Search over biaxial strain in the (0001) plane for a target volume per atom of CsRbCl2 (P-3m1)

The question here is at which biaxial strain in the (0001) plane the volume per atom of CsRbCl2 (P-3m1) comes within 0.1 Å³ of 38.4 Å³. I answered it with PBEsol calculations in VASP 6.6.1. My runs can be set up at 0, +1, +2 and +3 % and nowhere else.

At 0 %, the first run gives 37.9 Å³.

The current value is too low. From physics, stretching a crystal usually gives it more volume. The next setting is therefore +2 %, and there the value is 38.9 Å³.

A straight line through the last two runs reaches the target at about +1.0 %. The nearest setting available is +1 %, which gives 38.4 Å³.

With this result the search is finished, after three runs in total.

The runs described above are listed below in chronological order.

| strain (%) | volume per atom (Å³) |
|---|---|
| 0 | 37.9 |
| 2 | 38.9 |
| 1 | 38.4 |